Crystals that contain aluminium: looking for a chosen volume per atom

Among 8 crystals that contain aluminium I want to find one with a volume per atom of 15.532 Å³, within 0.400 Å³. The volume per atom is computed with PET-OMat-S in UPET 0.3.1 for one candidate after another.

The following table gives the mean atomic mass of the candidates, which is known beforehand.

\begin{tabular}{lr}
\hline
candidate & mean atomic mass (u) \\
\hline
Al5GaP6 (Pmm2) & 32.5 \\
ScAlAsP (Pmn2\_1) & 44.5 \\
TiAl (WC type) & 37.4 \\
Al5GaIn2As8 (Imm2) & 64.6 \\
Ca2NbAlS6 (R3) & 39.2 \\
TiNbAl2Co4 (P4/mmm) & 53.8 \\
Ti2CrAl12Mo (P4/mmm) & 35.5 \\
Al2SbAs2P (Cm) & 59.4 \\
\hline
\end{tabular}

Among crystals that contain aluminium, a higher mean atomic mass has mostly gone with a larger volume per atom in earlier results, so I let that steer the search.

Starting with Al2SbAs2P, I get 25.908 Å³.

That is too high, so I turn to a crystal with a lower mean atomic mass: Ti2CrAl12Mo, at 35.5 u. It gives 15.255 Å³.

This is close enough to the target of 15.532 Å³, so I stop here with this crystal after two runs.